Determination of the biaxial strain in the (001) plane at which Zn2SeS (P-4m2) attains a target mean nearest-neighbour distance

The aim was to find the biaxial strain in the (001) plane for which the mean nearest-neighbour distance of Zn2SeS (P-4m2) equals 2.3949 Å to within 0.0007 Å. To this end, Stillinger-Weber calculations were run with LAMMPS 22 Jul 2025. Runs are available at 0, +0.5, +1 and +1.5 % only.

The starting point was +0.5 %, for which 2.3931 Å was found.
A value that is too low has been obtained up to this point. Since stretching a crystal usually moves its atoms apart, the setting +1.5 % is selected next, and the result is 2.4006 Å.
The runs at +0.5 % and +1.5 % lie on either side of the target. Accordingly, +1 % was tried next, yielding 2.3968 Å.
The target of 2.3949 Å is bracketed by the results for +0.5 % and +1 %, two neighbouring settings, yet it is not met within the tolerance by either. Of the two, +0.5 % comes closest, with 2.3931 Å. If a straight line is drawn between the results, the target is reached at about +0.74 %.